Aim: find the strain along [0001] under uniaxial stress at which In2S3 (R-3c) has a volume per atom of 23.087 Å³ (tolerance 0.010 Å³). Method: PET-OMat-S, run in UPET. The available settings are -0.75, 0, +0.75 and +1.5 %. No runs are possible between or beyond them.

Starting at 0 % gives 22.931 Å³. As the value is too low and stretching a crystal usually gives it more volume, the search moves to +0.75 %. This gives 23.012 Å³. A straight line through the last two runs reaches the target at about +1.44 %. Nearest available setting is +1.5 %, which gives 23.094 Å³. This is close enough to 23.087 Å³, so the search ends here, after three runs.